Screening crystals of four elements by minimum direct gap

Among 9 crystals of four elements, we look for a crystal whose minimum direct gap equals 1.782 eV within 0.060 eV. Each candidate is calculated in turn with PBE in VASP. We collect the mean nearest-neighbour distance of the candidates, taken from earlier calculations, in the following table.

```
candidate    structure  mean nearest-neighbour distance (Å)
Si2GeSnO8         P2/m                               1.8391
MgGeSn2N4           C2                               2.0444
Li2CuBr2Cl        P3m1                               2.5473
Al4GaInSb6        P3m1                               2.7047
LaLu2YO6         P-3m1                               2.2237
Y2AlGaN4            Pm                               2.0160
Cs3Na3Br2O2       Fmmm                               2.7917
Al2Ga2InP5        Imm2                               2.3967
HfTi2Pb3O9        Pmm2                               2.0316
```

We rely on earlier results for crystals of four elements, in which a larger mean nearest-neighbour distance mostly accompanies a smaller minimum direct gap, to select among the candidates.

Starting with Cs3Na3Br2O2, we find a minimum direct gap of 0.959 eV. The value falls short of the target, and we choose Li2CuBr2Cl, whose mean nearest-neighbour distance is smaller at 2.5473 Å. It gives 1.798 eV. This crystal meets the requirement, and no further candidates need checking.